# Finding the pressure that gives KNa2Sb (Heusler) a chosen density

The task is to find the pressure at which the density of KNa2Sb (Heusler) reaches 3.221 g/cm³, within 0.030 g/cm³. We answer this with PBEsol calculations in SIESTA 5.4.2. Runs are limited to 0, 1.5, 3 and 6 GPa, and no other setting can be chosen.

At 0 GPa, the first calculation gives 3.016 g/cm³. The next run uses 3 GPa. It was chosen because the value so far is too low and because pressure raises the density. The result is 3.380 g/cm³. Drawing a straight line through the last two results, we expect the target near 1.7 GPa. We run the closest available setting, 1.5 GPa, and get 3.212 g/cm³. That is close enough to 3.221 g/cm³ to fall within the tolerance, and the search stops after three runs.